Searching crystals of space group C222 for a wanted refractive index

The question was which of 10 crystals of space group C222 had a refractive index of 2.028, within 0.020. We calculated the refractive index one candidate at a time, with PBEsol in VASP. Earlier calculations gave the band gap of each candidate. The table lists them.

| candidate | band gap (eV) |
|---|---|
| ZrHf2O6 | 4.6 |
| TiC2O6 | 2.7 |
| Zr2HfTiO8 | 3.0 |
| Ge3SnO8 | 1.7 |
| Si2CO6 | 5.9 |
| TiSi2O6 | 4.2 |
| TiGe2O6 | 4.1 |
| ZrTiGe2O8 | 2.8 |
| GeSn3O8 | 1.3 |
| ZrGe2SnO8 | 2.1 |

For crystals of space group C222, earlier data linked band gap and refractive index. A larger band gap mostly came with a lower refractive index. That guided which candidate we tried.

First came GeSn3O8. Its refractive index was 2.053.

The result was above the target. We chose Ge3SnO8, whose band gap was larger at 1.7 eV. It gave 2.033.

That was within the tolerance, so this crystal was the one sought. No more crystals were tried.